The task is to find, among 16 crystals of four elements, one whose bulk modulus equals 25 GPa within 4 GPa. Calculations with WC in SIESTA are done one candidate at a time.

For each candidate, the volume per atom has already been calculated. We collect these values here.

\begin{tabular}{lr}
\hline
candidate & volume per atom (Å³) \\
\hline
K2TaBiO6 (Fm-3m) & 13.805 \\
Sr2CaPbO (P4/mmm) & 25.373 \\
ZnAlSbSe (R3m) & 26.554 \\
SrCaPCl (P4/mmm) & 26.400 \\
GaInBiAs (Pmm2) & 30.451 \\
HfTiPb2O6 (Amm2) & 13.351 \\
Cs2AgBiBr6 (Fm-3m) & 35.426 \\
Ba2ZrSnO6 (Fm-3m) & 14.498 \\
MgZn2CdSe4 (P-42m) & 25.350 \\
GaIn2SbAs2 (Imm2) & 28.847 \\
SrCa2PbO (P4/mmm) & 23.840 \\
Cu2HgSiSe4 (I-42m) & 22.271 \\
Ga3CuP2Se2 (P-4m2) & 21.334 \\
Cu2HgSiTe4 (I-42m) & 28.009 \\
ZnCdSn2Sb4 (I-4) & 33.354 \\
K2ZnCdBi2 (P-6m2) & 34.233 \\
\hline
\end{tabular}

Among crystals of four elements, a larger volume per atom mostly goes with a lower bulk modulus. We use this to guide the search.

1. A first calculation, for SrCaPCl, gives a bulk modulus of 44 GPa.
2. The value is too high. A larger volume per atom is called for, so GaInBiAs comes next (30.451 Å³). The result is 47 GPa.
3. Against expectation, GaInBiAs moved away from the target. The volume per atom is a useful guide, but not a complete one. We proceed. To lower the result, we selected K2ZnCdBi2, whose volume per atom of 34.233 Å³ was larger, and obtained 22 GPa.

The result matches the target of 25 GPa. This crystal is the one sought.